To find a crystal with a density of 8.12 g/cm³ (within 0.20 g/cm³) among 11 crystals that contain arsenic, I ran SevenNet-l3i5 calculations in SevenNet, one candidate after another. For guidance, the table below gives the known mean atomic mass of each candidate.

| candidate | structure | mean atomic mass (u) |
|---|---|---|
| EuNi2As2 | I4/mmm | 84 |
| AlB2As3 | Imm2 | 46 |
| Al3InSb2AsP | Cm | 68 |
| Al3As2P | P3m1 | 44 |
| AlGa2AsP2 | P3m1 | 51 |
| Ga2InAs3 | P6_3mc | 80 |
| AlGaIn3As5 | Cm | 82 |
| NbMoAs2 | P-6m2 | 85 |
| Ga8Sb7As | F-43m | 93 |
| Li2BiAsF12 | P-1 | 33 |
| RbKFe4As4 | Cmmm | 65 |

I chose candidates with one trend in mind: in earlier results for crystals that contain arsenic, those with a higher mean atomic mass tend to have a higher density.

For Li2BiAsF12, the first candidate, the density came out as 3.93 g/cm³.

With the result too low, I turned to NbMoAs2, which has a higher mean atomic mass (85 u), and obtained 8.11 g/cm³.

So this is the crystal in question, and the search ended after two runs.